Out of 12 crystals that contain magnesium we seek one whose minimum direct gap is 2.15 eV to within 0.10 eV, computing the minimum direct gap for one candidate at a time with PBE in FLEUR. The geometries come from a prior relaxation with PBEsol, a method other than the one used for the properties. For every candidate, the mean atomic mass is known in advance:

| candidate | structure | mean atomic mass (u) |
|---|---|---|
| Mg3Zn2S5 | Immm | 36.4 |
| MgZnO2 | P4/mmm | 30.4 |
| Mg2ZnCdO4 | P4/mmm | 36.3 |
| LiMgF3 | cubic perovskite | 17.6 |
| MgPb5Te3Se3 | P3m1 | 140.0 |
| MgCdSe2 | R-3m | 73.7 |
| Mg5Te3Se2 | I-4m2 | 66.2 |
| KMgP | P4/nmm | 31.5 |
| Mg4HfSiO8 | F-43m | 30.8 |
| Mg2ZnCdSe4 | C2/m | 67.8 |
| MgZr2O5 | Cmcm | 35.8 |
| MgCdSn2O6 | R3 | 47.0 |

Earlier results for crystals that contain magnesium show that those with a higher mean atomic mass mostly have a smaller minimum direct gap. This guides the choice of the next candidate.

The first candidate is Mg4HfSiO8, with a minimum direct gap of 4.44 eV. Since the value is too high, the next crystal should have a higher mean atomic mass. The choice is MgCdSe2, at 73.7 u, and it yields 0.84 eV. A linear estimate from the last two results places the target near a mean atomic mass of 58.1 u. The closest remaining candidate is Mg5Te3Se2, with 66.2 u, which yields 2.10 eV. This crystal is the one that was looked for, so the search ends here.